## Identifying, among crystals that contain tin, a crystal with a given Young's modulus

Among 13 crystals that contain tin, a crystal with a Young's modulus of 239.46 GPa, within 10.00 GPa, was sought by calculating the Young's modulus of one candidate after another with MACE-MPA-0+D3(BJ) in MACE. Earlier calculations give the volume per atom for each candidate, as shown below.

```
candidate     structure  volume per atom (Å³)
HfSn2S6            C2/m                 22.02
KLaHfSnO6          P4mm                 13.65
Hf3SnO8           P-43m                 11.09
SiGeSn2O8           P-1                 10.41
Ge2SnS6              C2                 23.71
Hg2GeSnP4           I-4                 23.58
Pt2SnSe3S3           Cm                 21.41
Na4Zn2GeSnO8        P-1                 11.08
Ca2TiSnO6        P4/mmm                 12.36
TiSn4S10          P-3m1                 21.47
Li2SnS2O             P1                 17.84
Li4Sn2SO5            Cm                 13.22
HfSiGeSnO8           Pm                 10.53
```

Among crystals that contain tin, a larger volume per atom has in earlier results mostly gone with a lower Young's modulus, which served as a guide in choosing the next candidate.

For Li2SnS2O, the first crystal calculated, the Young's modulus is 45.72 GPa.

As the value is below the target, SiGeSn2O8 is chosen next for its smaller volume per atom of 10.41 Å³, and it gives 300.21 GPa.

According to a linear estimate, the target corresponds to a volume per atom of about 12.18 Å³. The candidate closest to this among those left is Ca2TiSnO6 (12.36 Å³), with a result of 246.07 GPa.

This crystal is therefore the one that was sought, and the search ended there.